We seek the strain along [1-100] under uniaxial stress at which the uniaxial stress of GaSe (P6_3/mmc) comes to 0.9 GPa, within 0.1 GPa. Each run is a calculation with r2SCAN+D3(BJ) in the unnamed plane-wave code. Calculations can be run only at the settings -1.5, -0.75, +0.75 and +1.5 %.

The first run, at +1.5 %, gives 1.4 GPa.

The value so far is too high. It is known that more stretching needs more tensile stress. The next setting is therefore +0.75 %, on the side this points to. It gives 0.7 GPa.

The search ends without a setting that meets the tolerance. The target of 0.9 GPa is bracketed by the results for +0.75 % and +1.5 %, which are neighbours. Of these, +0.75 % comes closest, with 0.7 GPa. Between the two results, a straight line meets the target near +0.96 %.